This search covers 11 crystals that contain boron and targets a volume per atom of 18.39 Å³ within 0.40 Å³. The volume per atom is calculated for each candidate in turn, with PBE in the unnamed code. The mean atomic mass is already known for each candidate and is listed below.

| candidate | structure | mean atomic mass (u) |
|---|---|---|
| RuB4 | Pm-3m | 28.86 |
| Sc3BP2 | I4/mmm | 34.60 |
| Zr2B | R3m | 64.42 |
| ScBe4Al2B3 | P-6m2 | 16.74 |
| Zr4B | Im-3m | 75.14 |
| BAs3 | Cu3Au type | 58.89 |
| B3F2 | P-3m1 | 14.09 |
| Zr2B | rutile | 64.42 |
| Zr3B | Cu3Au type | 71.12 |
| LiB2 | P-6m2 | 9.52 |
| SiB5 | R-3m | 13.69 |

For crystals that contain boron, earlier results suggest that the volume per atom is mostly larger where the mean atomic mass is higher, and the search follows this trend.

RuB4 comes first, and its volume per atom is 8.29 Å³. The value is too low, and Zr4B, having a higher mean atomic mass of 75.14 u, is therefore examined. It gives 20.60 Å³. The value is above the target. The next candidate should have a lower mean atomic mass. Zr2B (R3m) has 64.42 u, and it gives 18.38 Å³. This is the crystal we were after, which completes the search.